**Finding the strain along [001] under uniaxial stress at which Ca2Mg4Bi3As (Cm) reaches a chosen density**

The aim here is to find the strain along [001] under uniaxial stress at which the density of Ca2Mg4Bi3As (Cm) reaches 5.08 g/cm³, within 0.01 g/cm³. This is done with calculations using PBE in VASP. Calculations can only be carried out at the following settings: -2.4, -1.2, 0, +1.2 and +2.4 %.

Starting at 0 %, the calculated value is 5.06 g/cm³. The current result is too low. From physics it is known that stretching a crystal usually lowers its density. Following this, the next run used −2.4 % and gave 5.11 g/cm³. The last two results suggest, using a straight line, that the target lies at about −1.0 %. The run at −1.2 %, the nearest available setting, gives 5.09 g/cm³. This is within the tolerance of the target, so the search ends here.